We ask at which share of Ga replaced by B the band gap of GaAlN2 (P3m1) reaches 4.06 eV, within 0.06 eV, and answer this with PBEsol calculations in VASP 6.6.1. Runs are available at 0, 33.3, 66.7 and 100 % and at no other settings.

At 0 %, the starting point, the result is 2.84 eV. Because the first run was already at a limit of the range and came out too low, the remaining choices all fall on one side. 66.7 % was next in line and produced 3.85 eV. The last step went the right way but not far enough, so we continued to 100 %. This gives 4.04 eV. That result lies within the tolerance, and no further runs were needed. The search took three runs in total.